This search looks for the biaxial strain in the (0001) plane that brings the minimum optical phonon frequency of InAlN2 (P3m1) to 144.46 cm⁻¹, with a tolerance of 0.60 cm⁻¹, using PET-OMat-S calculations run in UPET 0.3.1. We were able to run the calculations at -2, -1, 0, +1 and +2 %, and at no other settings.

At 0 %, the starting point, the result is 148.22 cm⁻¹. Because the value lies above the target and the direction is not yet known, we add a run at +2 %. It yields 155.07 cm⁻¹. A straight line through the last two runs reaches the target at about −1.1 %. The nearest available setting is −1 %, which gives 144.65 cm⁻¹. Since this matches the target of 144.46 cm⁻¹ within the tolerance, no further runs are needed.